The search covers 15 crystals that contain germanium and looks for a volume per atom of 16.1 Å³ ± 0.7 Å³. Each candidate gets its own PET-OMAD-S calculation in UPET 0.3.1. The table gives the known mean atomic mass of each candidate.

| candidate | mean atomic mass (u) |
|---|---|
| La2Sc2SiGe (I4mm) | 78 |
| Hf4Si3Ge (Cmmm) | 109 |
| SiGeSn2O8 (Pmmm) | 39 |
| CdAg2GeS4 (Pmn2_1) | 66 |
| Ni3PdSi3Ge (Pm) | 55 |
| Pt4Si3Ge (Pm) | 117 |
| Ge3SnTe4 (R3m) | 106 |
| Sc2GeSe4 (I-4m2) | 68 |
| SiGe2 (I4/mmm) | 58 |
| GePb3Se4 (P4/mmm) | 126 |
| Ge7SnSb4 (P2) | 93 |
| GeSn5 (P3m1) | 111 |
| Ge3Sn3Te3SeS2 (Cm) | 92 |
| Zr4GeO10 (I4/mmm) | 40 |
| Si2Ge3Sn (Imm2) | 65 |

In crystals that contain germanium, a higher mean atomic mass usually comes with a larger volume per atom, according to earlier results. The search relies on this.

The first calculation treats GePb3Se4 and yields 26.9 Å³.

That is too high, so the next candidate has a lower mean atomic mass: Sc2GeSe4, at 68 u. It gives 22.7 Å³.

The value is too high. Next comes Zr4GeO10, with a lower mean atomic mass of 40 u, and it gives 10.5 Å³.

By a straight line through the last two results, the target lies near a mean atomic mass of 53 u. Closest among those left is Ni3PdSi3Ge with 55 u, and it gives 12.9 Å³.

The result falls short of the target. We move to a higher mean atomic mass and pick CdAg2GeS4 (66 u), which gives 22.3 Å³.

The linear estimate from the last two results is a mean atomic mass of about 59 u. The nearest remaining candidate is SiGe2, at 58 u, which gives 17.1 Å³.

No candidate is left to try in the range that matters. The rule guiding the search, together with the results so far, puts the mean atomic mass of the wanted crystal between 55 u and 58 u. The closest value so far is 17.1 Å³, for SiGe2. The search ends here.